# Selection of a crystal from crystals of space group P-4m2 by its effective electron mass

This search covers 10 crystals of space group P-4m2. It looks for an effective electron mass of 0.378 mₑ, within 0.010 mₑ. Each run is a PBE calculation in VASP for a single candidate. Input data: the band gap of each candidate, from earlier calculations.

```
candidate       band gap (eV)
Cs2Sr2I3Cl3              3.93
Si14GeSn                 0.33
Hf4Si2GeSnO16            3.52
Cs2Ge2Br3Cl3             0.91
Al3GaSb2P2               0.79
Cs2Ba2Br3Cl3             4.10
Rb3KSe2Br12              1.74
Ba3Na2SrLi2H12           1.85
Be2TeS                   1.65
ScInCdC2                 0.35
```

For crystals of space group P-4m2, earlier results link the band gap to the effective electron mass. A larger band gap mostly means a larger effective electron mass. Candidates are chosen accordingly. Run 1: Al3GaSb2P2. Result: 0.144 mₑ. The last result is too low. A crystal with a larger band gap is next. This is Cs2Sr2I3Cl3, with a band gap of 3.93 eV. It gives 0.382 mₑ. Its value meets the target of 0.378 mₑ within the tolerance. The search stops with this crystal.